# Screening of crystals of two elements for a target elastic constant C12

This record covers a search among 9 crystals of two elements for an elastic constant C12 of 232.1 GPa within 3.0 GPa. The elastic constant C12 of each candidate was calculated individually, using MACE-MPA-0+D3(BJ) in MACE 0.3.16. Earlier calculations had given the following values of volume per atom for the candidates.

| candidate | structure | volume per atom (Å³) |
|---|---|---|
| GaTe | P6_3mc | 29.1 |
| GeO2 | Fd-3m | 21.2 |
| SiO2 | Fd-3m | 17.2 |
| GaSb | zinc blende | 28.7 |
| InAs | zinc blende | 28.7 |
| AlAs | zinc blende | 22.8 |
| CO2 | Fd-3m | 10.3 |
| SnO2 | Fd-3m | 29.8 |
| AgH | wurtzite | 10.9 |

The candidates were ordered using a trend found in earlier results for crystals of two elements: those with a larger volume per atom mostly had a lower elastic constant C12.

Run one was done for GeO2 and gave 91.9 GPa. To bring the value up, a smaller volume per atom was needed. CO2, at 10.3 Å³, was calculated and returned 232.4 GPa. This crystal satisfied the criterion, and the search was closed.